For Ba2N (R-3m), the biaxial strain in the (0001) plane is varied until the calculated density equals 4.68 g/cm³ within 0.02 g/cm³. All runs use r2SCAN in the unnamed code. Only the following settings can be evaluated: -2.4, -1.2, 0, +1.2 and +2.4 %.

A first calculation at -1.2 % yields 4.59 g/cm³.

With the result too low, the next setting is chosen on the side indicated by physics: stretching a crystal usually lowers its density. The run at -2.4 % returns 4.68 g/cm³. The result is close enough to the target, and the search stops after two runs.